CoPtSiGe (Pmn2_1): the thickness of a film with (100) faces required for a prescribed surface energy

The aim was to find the thickness of a film with (100) faces that brings the surface energy of CoPtSiGe (Pmn2_1) to 1.861 J/m², within a tolerance of 0.020 J/m², on the basis of r2SCAN calculations carried out in GPAW. Runs can be carried out only at 3.5, 5.2, 7 and 8.7 Å, with no intermediate settings.

At 3.5 Å, the initial run returns 1.418 J/m². With the first run placed at one end of the range of settings and its result too low, all remaining candidates lie on a single side. Among them, 7 Å comes next, and it gives 1.867 J/m². Since this is within the tolerance, the search is complete after two runs.